**Matching a wanted electron affinity across films with (100) faces**

Among 15 films with (100) faces, we look for one with an electron affinity of 2.133 eV, to within 0.200 eV. Candidates are calculated one after another with revTPSS in VASP. Before these calculations, all structures were relaxed with a different method, PBE. Before the search, the band gap of each candidate is known from previous calculations, as listed below.

\begin{tabular}{lrrr}
\hline
candidate & crystal structure & film & band gap (eV) \\
\hline
AlBiO3(100) & C2/m & 11.8 Å & 2.522 \\
Cd3TeSeS(100) & Imm2 & 8.9 Å & 1.315 \\
GeSnO4(100) & Cmmm & 13.1 Å & 0.791 \\
Al5AsP4(100) & I-4 & 17.6 Å & 0.609 \\
ZrO2(100) & P4\_2/nmc & 16.3 Å & 3.538 \\
HfGeO4(100) & Cmmm & 9.8 Å & 0.681 \\
Al2SbAs(100) & P-4m2 & 10.6 Å & 0.469 \\
AlInSbN3(100) & – & 10 Å, Sb at the surface & 1.868 \\
MgZnO2(100) & Pmmn & 7.6 Å & 0.557 \\
HfO2(100) & P4\_2/nmc & 9.0 Å & 3.275 \\
SiO2(100) & P4\_12\_12 & 12.7 Å & 2.493 \\
ZrTiO4(100) & P2\_1 & 9.9 Å & 2.682 \\
TiSiO4(100) & Cmmm & 9.5 Å & 0.755 \\
CsAuBr3(100) & I4/mmm & 7.9 Å & 1.524 \\
NaBiS2(100) & Fdd2 & 8.1 Å & 1.888 \\
\hline
\end{tabular}

Guide for the search: in earlier results for films with (100) faces, a larger band gap mostly came with a smaller electron affinity.

1. We start with NaBiS2(100) and obtain 2.997 eV.
2. The result is too high. With a larger band gap of 2.493 eV, SiO2(100) is next and gives 4.790 eV.
3. Against the rule of thumb, SiO2(100) moved the value away from the target. The band gap alone does not decide the outcome. Since the value is too high, I pick ZrO2(100), whose band gap is larger at 3.538 eV. Result: 2.103 eV.

This is the crystal sought. It was found after three runs.